The question addressed was at which biaxial strain in the (001) plane the in-plane stress of LaTiO3 (cubic perovskite) attains 4.405 GPa, within 0.900 GPa. It was answered by PET-MAD-S 1.6 calculations performed with UPET. For this search, computations are limited to the settings -2.4, -1.2, +1.2 and +2.4 %.

A first calculation was made at -1.2 %, yielding -4.651 GPa.

So far the result is too low. It is known that more stretching needs more tensile stress. Accordingly, +2.4 % is chosen as the next setting, and 7.451 GPa is obtained.

The last two results, joined by a straight line, place the target at about +1.5 %. At +1.2 %, the nearest setting available, 3.890 GPa was obtained.

The target of 4.405 GPa is thus met within the tolerance, and the search is ended after three runs.